Calculations with r2SCAN in GPAW locate the share of Si replaced by Al that brings the lattice parameter a of CoSiGe (P4/nmm) to 3.9310 Å, within 0.0080 Å. The runs are restricted to 0, 25, 50, 75 and 100 %.

The search starts at 75 %, with 3.9529 Å.
This is too high, and the direction is not yet known, so a second run is made at 25 %, giving 3.8657 Å.
With the target bracketed by 25 % and 75 %, a run at 50 % yields 3.9129 Å.
Neither 50 % nor 75 %, adjacent among the available settings, gives a result within the tolerance of the target value, although the target of 3.9310 Å lies between them. The best available is 50 %, at 3.9129 Å. The straight line joining the two results meets the target at about 61 %.